The band gap of WSnO5 (Pmn2_1) was to be brought to 0.702 eV, within 0.010 eV, by choosing the strain along [100] under uniaxial stress. Each run used PBEsol in CP2K. The geometries came from an earlier relaxation with PBE. Runs were possible only at -3, -1.5, 0, +1.5 and +3 %.

At 0 %, the first run gave 0.782 eV. One run above the target left the direction open, so the next was made at -3 %. It gave 0.924 eV. A straight line through the last two runs reached the target at about +1.7 %. The nearest available setting, +1.5 %, gave 0.708 eV. This was close enough to 0.702 eV to end the search. In total it took three runs.

For reference, each run is listed below in order of execution.

<table>
<tr><th>strain (%)</th><th>band gap (eV)</th></tr>
<tr><td>0</td><td>0.782</td></tr>
<tr><td>-3</td><td>0.924</td></tr>
<tr><td>1.5</td><td>0.708</td></tr>
</table>